This search concerns PbO (P4/nmm). We want the share of Pb replaced by Ag at which its lattice parameter a is 3.998 Å, within 0.004 Å. All runs use r2SCAN+D3(BJ) in VASP 6.6.1. Only the settings 0, 6.25, 12.5 and 25 % can be used for the runs.

The search starts at 12.5 %, with a result of 4.029 Å. The result is above the target. To find the direction, we run at 0 %. This gives 3.992 Å. The results at 0 % and 12.5 % bracket the target. Next we run at 6.25 %, between the two. It gives 4.010 Å. The closest result is 3.992 Å, from 0 %. It is still outside the tolerance. The target 3.998 Å lies between the results for the neighbours 0 % and 6.25 %. A straight line between these results crosses the target at about 2.1 %.